## The formation energy of crystals that contain cadmium: a search for a given value

Among 10 crystals that contain cadmium, a crystal with a formation energy of -0.607 eV/atom, within 0.070 eV/atom, was sought. Candidates were calculated one after another with r2SCAN in the unnamed code.

For each candidate, the mean nearest-neighbour distance from earlier calculations is collected in the table below.

| candidate | structure | mean nearest-neighbour distance (Å) |
|---|---|---|
| ZnCdGe2O6 | R3 | 1.9225 |
| Cd4Cu4AsP3 | P-43m | 2.5713 |
| Cd3Te2S | P3m1 | 2.6899 |
| In2Cd3Ag3 | Fmmm | 3.0381 |
| Cd6TeSe2S3 | Cm | 2.6004 |
| CdO | R3m | 2.1922 |
| Cd2Pb3Te3Se2 | Cm | 2.8220 |
| HfIn2CdO6 | P-6m2 | 2.0719 |
| CdNiTeSe | R3m | 2.4348 |
| ZnCd4Te5 | Imm2 | 2.7634 |

For crystals that contain cadmium, a larger mean nearest-neighbour distance had mostly coincided with a higher formation energy in earlier results, so candidates were selected with this in mind. Starting with HfIn2CdO6, the formation energy was found to be -2.003 eV/atom. To bring the value up, the search moved to a larger mean nearest-neighbour distance: Cd2Pb3Te3Se2, with 2.8220 Å, gave -0.467 eV/atom. A straight line through the last two results gave about 2.7536 Å for the mean nearest-neighbour distance at the target. The candidate left closest to this was ZnCd4Te5, at 2.7634 Å, and it gave -0.561 eV/atom. This crystal met the target within the tolerance, which concluded the search after three runs.